We want to find the biaxial strain in the (11-20) plane at which In2AsP (R3m) has a density of 5.099 g/cm³, allowing a tolerance of 0.010 g/cm³. The calculations use MACE-MPA-0 in MACE. The calculations are restricted to the following settings: -2.4, -1.2, 0, +1.2 and +2.4 %.

A first calculation at 0 % gives a value of 4.958 g/cm³. With the value too low, the choice of the next setting follows from the fact that stretching a crystal usually lowers its density. Accordingly, −1.2 % is tried next, and it yields 5.029 g/cm³. A straight line through the last two runs reaches the target at about −2.4 %. The nearest available setting is −2.4 %, which gives 5.098 g/cm³. This is within the tolerance of the target, so the search ends here.

The table below lists all runs described above, in the order in which they were made.

<table>
<tr><th>strain (%)</th><th>density (g/cm³)</th></tr>
<tr><td>0</td><td>4.958</td></tr>
<tr><td>−1.2</td><td>5.029</td></tr>
<tr><td>−2.4</td><td>5.098</td></tr>
</table>